At which pressure does the density of MnZn3Te3Se (Amm2) come to 5.306 g/cm³, within 0.020 g/cm³? Calculations with PET-OMat-S, carried out in UPET, are used to answer this. The settings for which runs can be made are limited to 0, 1, 2 and 4 GPa. Values between or beyond these cannot be calculated.

Starting at 0 GPa, the calculation gives 5.192 g/cm³. It is known that pressure raises the density. As the value so far is too low, the next setting lies on the side this indicates, and the run at 2 GPa gives 5.414 g/cm³. Drawing a straight line through the last two points puts the target near 1.0 GPa. The next run is therefore made at 1 GPa, the nearest available setting, and gives 5.309 g/cm³. The result agrees with the target of 5.306 g/cm³ within the tolerance, so the search is complete after three runs.